**What biaxial strain in the (001) plane gives Cs2TiCl6 (Fm-3m) the volume per atom we are after**

The aim was a volume per atom of 29.86 Å³ for Cs2TiCl6 (Fm-3m), within 0.04 Å³, by adjusting the biaxial strain in the (001) plane. All runs were PET-OMAD-S calculations in UPET 0.3.1. We can run at -0.8, 0, +0.8 and +1.6 %, but not at anything in between or beyond those.

The first run, at 0 %, gave 29.35 Å³. Because stretching a crystal usually gives it more volume, a value that is too low tells you which side of the range to search. I therefore went to +1.6 % and got 29.84 Å³. That falls within the tolerance, so no further runs were needed.